### Searching over biaxial strain in the (001) plane for a target minimum direct gap in FeOF (Pmn2_1)

For FeOF (Pmn2_1) I wanted the biaxial strain in the (001) plane at which the minimum direct gap reaches 1.84 eV, within 0.01 eV. I searched for it with r2SCAN calculations in GPAW 26.7.0. The available settings are -3.6, -2.4, -1.2 and 0 %. No runs are possible between or beyond these values.

I started at 0 %, which gave 1.89 eV. The first run, made at the limit of the available settings, produced a value that was too high. All remaining candidates therefore lay on one side of it, and of these I took -2.4 %, which gave 1.78 eV.

The last two runs put the target at about -1.1 % on a straight line. At -1.2 %, the nearest available setting, I got 1.84 eV. Since this lies within the tolerance, no further runs were needed. The search took three runs in total.